# Si4GeSnC4 (Imm2): volume per atom against biaxial strain in the (001) plane

This search varies the biaxial strain in the (001) plane for Si4GeSnC4 (Imm2). The target is a volume per atom of 13.34 Å³, give or take 0.03 Å³. The calculations use MACE-MPA-0 in MACE 0.3.16. The runs are limited to -2, -1, 0, +1 and +2 %.

First run: at 0 %, the value is 13.08 Å³. So far the result is too low. Since stretching a crystal usually gives it more volume, the next run uses +1 %. The result is 13.22 Å³. Drawing a straight line through the last two results gives about +1.9 %. The nearest setting we can use is +2 %. There the value is 13.36 Å³. This falls within the tolerance of the target value, 13.34 Å³. The search ends after three runs.